How to set the strain along [001] under uniaxial stress so that Al2O3 (C2/m) reaches a chosen effective hole mass

The question is at which strain along [001] under uniaxial stress the effective hole mass of Al2O3 (C2/m) reaches 4.182 mₑ, within 0.010 mₑ. I answered it with PBEsol calculations in VASP. For this one, runs can be done at -2, -1, 0, +1 and +2 % and nowhere in between.

I started at 0 %, which gives 4.140 mₑ. This falls short of the target. To find out which way to move, the next run is at −2 %, and it comes out at 4.301 mₑ.

The target now lies between the results at −2 % and 0 %, so the next run is at −1 %, in between. It gives 4.181 mₑ. That meets the target within the tolerance, and the search ends here. For exactly 4.182 mₑ, interpolation between the runs gives about −1.01 %.